Question: at which biaxial strain in the (111) plane does the in-plane stress of Mg3ZnTe4 (P-43m) reach 0.7 GPa, within 0.1 GPa? Calculations with PBE in ABINIT answer it. Only the settings -2, -1, +1 and +2 % are available for runs.

The first run, at -1 %, gives -0.7 GPa. So far the value is too low, and more stretching needs more tensile stress. Hence the next run uses +1 %. Result: 0.7 GPa. This lies within the tolerance of the target, so no further run is needed. Total: two runs.